Problem: at which share of In replaced by Al does the lattice parameter c of In8Sb3As2P3 (Pm) reach 7.14 Å, to within 0.02 Å? This is answered by calculations with r2SCAN in VASP. The available settings are 0, 12.5, 62.5, 87.5 and 100 %. Runs cannot be performed anywhere else.

The first run, at 12.5 %, gives 7.52 Å. Since the result exceeds the target and one run gives no direction, we next try 0 % and obtain 7.60 Å. A straight line through the two latest results meets the target near 72 %, so the next run is at 62.5 %: 7.30 Å. A straight line through the last two runs reaches the target at about 96 %. The nearest available setting is 100 %, which gives 7.09 Å. Linearly, the target would lie at about 91 %. The closest setting available is 87.5 %. It gives 7.15 Å. The result agrees with the target of 7.14 Å within the tolerance, so no further runs are needed.